Using MACE-MPA-0+D3(BJ) in MACE, we calculate the formation energy of 12 crystals that contain tellurium one at a time until one comes to -0.441 eV/atom, within 0.020 eV/atom.

Earlier calculations give the following values of mean nearest-neighbour distance for the candidates.

| candidate | structure | mean nearest-neighbour distance (Å) |
|---|---|---|
| ZnTe | zinc blende | 2.65 |
| Al2TeSe | P3m1 | 2.54 |
| BiSbTe3 | P2/m | 3.06 |
| CdAg2SiTe4 | I-42m | 2.63 |
| Ag2TeO3 | Pma2 | 2.10 |
| BeCdTeSe | P3m1 | 2.46 |
| W3MoTe8 | Pmm2 | 2.71 |
| Ga4TeSe2S | Cm | 2.45 |
| CdPbTeSe | P3m1 | 2.79 |
| Ga2TeSe | R3m | 2.50 |
| Bi2Sb4Te9 | Cm | 3.05 |
| ZnCd3Te2Se2 | Cmm2 | 2.60 |

The choice is guided by what earlier results show for crystals that contain tellurium, namely that a larger mean nearest-neighbour distance mostly comes with a higher formation energy.

1. The first candidate is Bi2Sb4Te9, with a formation energy of -0.179 eV/atom.
2. The result lies above the target. We therefore move to ZnTe, with a smaller mean nearest-neighbour distance of 2.65 Å, and obtain -0.384 eV/atom.
3. A linear estimate based on the last two results suggests a mean nearest-neighbour distance of about 2.54 Å. We therefore calculate Al2TeSe, whose mean nearest-neighbour distance of 2.54 Å is the nearest remaining, and find -0.453 eV/atom.

That matches -0.441 eV/atom within the tolerance, so this crystal is the one sought, found after three runs.